The question addressed here was at which strain along [111] under uniaxial stress the minimum direct gap of MgO (rock salt) would equal 12.256 eV to within 0.009 eV. It was answered with LC-ωPBE calculations in VASP. The grid of settings comprised 0, +0.5, +1 and +1.5 % only.

At 0 %, the initial calculation yielded 12.318 eV. The starting run was made at the end of the available range, and its value was too high. Only settings on one side were left, and +1 % was tried next. It gave 12.204 eV. From the last two points, a linear estimate put the target at roughly +0.54 %. The closest setting, +0.5 %, was used next and gave 12.261 eV. The result met the target of 12.256 eV within the tolerance, so no further runs were made.

For reference, the runs were collected in the table below, arranged in the sequence in which they were made.

```
strain (%)  minimum direct gap (eV)
0                            12.318
1                            12.204
0.5                          12.261
```